Calculations with PET-OMat-S in UPET were run on one candidate at a time to find which of 15 crystals of three elements had a maximum zone-centre phonon frequency without LO shift of 564.7 cm⁻¹, within 30.0 cm⁻¹.

Earlier calculations had already given bulk modulus for every candidate. These values are listed below.

```
candidate  structure  bulk modulus (GPa)
LaLuFe4        F-43m                75.7
Ta5SiB2       I4/mcm               244.4
Sn4SeS7          R3m                37.1
Ti3VO8            Cm               165.1
Ca3Gd2Mg3       R-3m                26.4
Zr2CuPt       P4/mmm               137.2
Al2CuAg2        C2/m                95.4
ZrWS8           P422                62.8
AlB3N4          Amm2               295.9
Al3Ga2As5        R3m                63.7
Ti3Ni4Si          Pm               162.2
Fe2Co5Ni      P4/mmm               164.8
Ti2AlCu         P4mm               115.2
Al4Ni3Pt          Pm               153.9
Fe3TeO6           R3               119.2
```

The choice was guided by earlier results for crystals of three elements: in most of them, a higher bulk modulus came with a higher maximum zone-centre phonon frequency without LO shift. Fe2Co5Ni was calculated first and gave 273.6 cm⁻¹. Since the last result fell short of the target, Ta5SiB2 was tried next, as its bulk modulus of 244.4 GPa was higher. It gave 577.5 cm⁻¹. The tolerance was met with this crystal, and the search ended.